For Ni2PdPtGe4 (Pm), we search for the share of Ge replaced by Si that gives a lattice parameter c of 5.863 Å within 0.008 Å. The runs use PBEsol in VASP. Calculations are available only at 0, 25, 50, 75 and 100 %.

A first run at 25 % yields 5.929 Å. This exceeds the target. A single run gives no direction. At 75 %, the result is 5.858 Å. This value is close enough to 5.863 Å. The search is complete after two runs. Interpolated, the setting for exactly 5.863 Å is about 71.5 %.